**How to search films with (11-20) faces for a target electron affinity**

Among 8 films with (11-20) faces, we look for one whose electron affinity comes to 2.348 eV, allowing 0.040 eV either way. We calculate the electron affinity with HSEsol in VASP 6.6.1, one crystal at a time. The crystal structures used here were relaxed beforehand with a different method, PBEsol. The table below lists the band gap of each candidate, known from earlier calculations.

```
candidate,crystal structure,film,band gap (eV)
Al2CO(11-20),P-6m2,5.2 Å,2.7
ScZnAlO4(11-20),R3m,6.5 Å,4.2
Mg3P2(11-20),P-3m1,6.2 Å,1.3
VInC2(11-20),R3m,10.2 Å,1.0
CdPbTeSe(11-20),P3m1,11.6 Å,1.7
Zn2TeSe(11-20),P3m1,10.3 Å,2.5
BiSb(11-20),R3m,8.9 Å,0.3
Al3InN4(11-20),P3m1,8.0 Å,2.5
```

Among films with (11-20) faces, a larger band gap mostly goes together with a smaller electron affinity, as earlier results show. This gives us a useful hint for choosing the next candidate.

To begin, we calculate Mg3P2(11-20) and obtain an electron affinity of 3.745 eV. To bring the value down, a crystal with a larger band gap is needed. ScZnAlO4(11-20), with a band gap of 4.2 eV, gives 2.362 eV. This lies close enough to 2.348 eV, so the search ends with this crystal after two runs.